## Screening crystals that contain mercury by elastic constant C13

The task was to find, among 8 crystals that contain mercury, one whose elastic constant C13 was 52 GPa within 1 GPa. Candidates were calculated one at a time with vdW-DF-cx in SIESTA.

Values of formation energy for all candidates were already available from earlier calculations:

<table>
<tr><th>candidate</th><th>structure</th><th>formation energy (eV/atom)</th></tr>
<tr><td>Cd2HgSeS2</td><td>P3m1</td><td>-0.53</td></tr>
<tr><td>CdHgSeS</td><td>P3m1</td><td>-0.49</td></tr>
<tr><td>MgHgS2</td><td>R3m</td><td>-0.96</td></tr>
<tr><td>HgPbTe2</td><td>R-3m</td><td>-0.25</td></tr>
<tr><td>AlHgSbSe</td><td>R3m</td><td>-0.28</td></tr>
<tr><td>Hg2PI</td><td>R3m</td><td>-0.21</td></tr>
<tr><td>Na2MgHg</td><td>P6_3/mmc</td><td>-0.19</td></tr>
<tr><td>MgHgSe2</td><td>R-3m</td><td>-0.76</td></tr>
</table>

In earlier results for crystals that contain mercury, the elastic constant C13 was mostly lower when the formation energy was higher. The candidates were chosen with this in mind. The elastic constant C13 of AlHgSbSe, the first candidate, was 35 GPa. To bring the value up, we picked Cd2HgSeS2, with a lower formation energy of -0.53 eV/atom, and obtained 41 GPa. The value fell short of the target, so we moved to a lower formation energy and took MgHgSe2 (-0.76 eV/atom), which gave 52 GPa. This was the crystal being looked for, and the search ended there.